Finding the share of S replaced by Se that gives NaCu4S4 (P-3m1) a set density

Task: find the share of S replaced by Se at which NaCu4S4 (P-3m1) has a density of 5.429 g/cm³ ± 0.050 g/cm³, using PET-OMat-S in UPET 0.3.1. Runs can be done only at 0, 25, 50, 75 and 100 %.

Starting point: 50 %, giving 5.023 g/cm³. Since one run cannot tell which way raises the value, the next run is at 100 %, giving 5.524 g/cm³.

The next run, at 75 %, lies inside the bracket formed by 50 % and 100 %, which contains the target. It gives 5.283 g/cm³. The search ends without a match. 75 % and 100 % are adjacent settings whose results bracket 5.429 g/cm³, but neither is within the tolerance. Closest: 100 %, giving 5.524 g/cm³. A straight line between the two reaches the target near 90 %.